The aim is the biaxial strain in the (0001) plane at which BaAlSiH (P3m1) has a strain normal to the plane of -0.8 % (tolerance 0.1 %). Runs were done with PET-MAD-S 1.6 in UPET. There are no runs outside -1, -0.5, +0.5 and +1 %, so intermediate settings cannot be checked.

The initial calculation at +0.5 % gives -0.4 %. Current result: too high. A crystal that is stretched in a plane usually gets thinner across it, so the correction points one way, and +1 % is the next run. It gives -0.8 %. This meets the target within the tolerance. Total: two runs.